**Screening crystals of three elements for a set minimum direct gap**

Which of 11 crystals of three elements has a minimum direct gap of 2.08 eV, within 0.10 eV? We calculate the minimum direct gap of one candidate at a time with rSCAN in GPAW. Before these calculations, r2SCAN relaxes the crystal structures. For each candidate, the table lists the mean atomic mass, which is known beforehand.

\begin{tabular}{lrr}
\hline
candidate & structure & mean atomic mass (u) \\
\hline
GaIn2P3 & Imm2 & 65.4 \\
SrBi2O6 & P-31m & 66.8 \\
YAl5N6 & P-3m1 & 25.7 \\
Mg3WO6 & R-3 & 35.3 \\
TeSeO4 & Ima2 & 45.1 \\
Pb2TeSe & P4/mmm & 155.2 \\
Pb6Te5Se & P2/m & 163.3 \\
SrGeO3 & cubic perovskite & 41.6 \\
ScGaN2 & P4/nmm & 35.7 \\
Hf3Ge3N8 & P-6 & 61.8 \\
HfSi3O8 & Fmm2 & 32.6 \\
\hline
\end{tabular}

Earlier results for crystals of three elements show that those with a higher mean atomic mass mostly have a smaller minimum direct gap. This trend guides the choice of candidates.

The search starts with Pb2TeSe. Its minimum direct gap is 0.36 eV.

That is too low, so we pick a crystal with a lower mean atomic mass: SrBi2O6, with 66.8 u. It gives 2.03 eV.

This is the crystal the search is after, found after two runs.